# Screening crystals that contain aluminium for a target bulk modulus

The task is to pick out, among 10 crystals that contain aluminium, one with a bulk modulus of 169 GPa, within 5 GPa. Each candidate is calculated in turn with PBEsol in the unnamed plane-wave code.

Each candidate's volume per atom has been calculated before, and those values are collected below.

| candidate | structure | volume per atom (Å³) |
|---|---|---|
| Ti3Al | P6_3/mmc | 16.1 |
| Al12W | Im-3 | 16.5 |
| AlPd | P2_13 | 14.3 |
| AlRh | CsCl type | 13.1 |
| Ti4AlN3 | P6_3/mmc | 11.1 |
| AlCl3 | C2/m | 24.2 |
| Al2Cu | I4/mcm | 14.4 |
| TiAl2 | Cmmm | 15.5 |
| ScAl | Cmcm | 19.7 |
| Ti3Al | P-6m2 | 16.6 |

Earlier results for crystals that contain aluminium offer a useful guide: among them, a larger volume per atom mostly goes with a lower bulk modulus. That pattern shapes the choice of which candidate to try.

First in line is TiAl2, with a calculated bulk modulus of 115 GPa. The result falls short, which calls for a crystal with a smaller volume per atom. The choice falls on AlRh, at 13.1 Å³, and the calculation gives 212 GPa. A straight line through the last two results puts the target at a volume per atom of about 14.2 Å³. Of the crystals left, AlPd comes closest with 14.3 Å³, and it gives 166 GPa. That falls inside the tolerance, so this is the crystal the search set out to find.